Choice of the strain along [010] under uniaxial stress for a wanted band gap in MgSiAs2O8 (Amm2)

For MgSiAs2O8 (Amm2), a band gap of 4.05 eV is wanted, within 0.01 eV. The strain along [010] under uniaxial stress that gives it is found from mBJ calculations in VASP. The crystal structures were relaxed beforehand with r2SCAN. This is a different method. Only the settings -2, -1, 0, +1 and +2 % are available for runs.

The first run is made at 0 %. It gives 3.95 eV. This is too low. From one run, the direction is not known. So a second run is made at +2 %. It gives 3.86 eV.

The target is placed at about -2.2 % by a straight line through the last two runs. The run at -2 %, the nearest setting, gives 4.05 eV. This is within the tolerance, and the search ends.